Task: among 11 crystals that contain chlorine, find one with an effective electron mass of 0.701 mₑ, within 0.020 mₑ. I compute one candidate at a time, using GFN1-xTB in tblite 0.8.0.

Earlier calculations give the band gap of each candidate:

| candidate | structure | band gap (eV) |
|---|---|---|
| CuAgCl2 | R3m | 1.702 |
| Cu5AuCl6 | R3 | 0.978 |
| NaAg3Cl4 | P-43m | 3.152 |
| Ag3BrCl2 | Immm | 1.728 |
| LiAg3Br2Cl2 | P4mm | 1.524 |
| Ag3Br2Cl | P-3m1 | 1.771 |
| Cu3AgCl4 | P-43m | 1.728 |
| CdAg6Cl8 | Fm-3m | 2.094 |
| Ag5Cl4F | I4/mmm | 1.500 |
| Ag2ICl | R-3m | 1.503 |
| Cu3BrCl2 | Immm | 1.233 |

I rely on a trend seen in earlier results for crystals that contain chlorine: a larger band gap usually means a larger effective electron mass.

Starting with Cu5AuCl6: 0.469 mₑ. Below target. The next choice is LiAg3Br2Cl2, with a larger band gap of 1.524 eV, giving 0.656 mₑ. A linear estimate gives a band gap of about 1.655 eV. Among the remaining candidates, CuAgCl2 is closest with 1.702 eV. It gives 0.691 mₑ. This is the crystal I was looking for.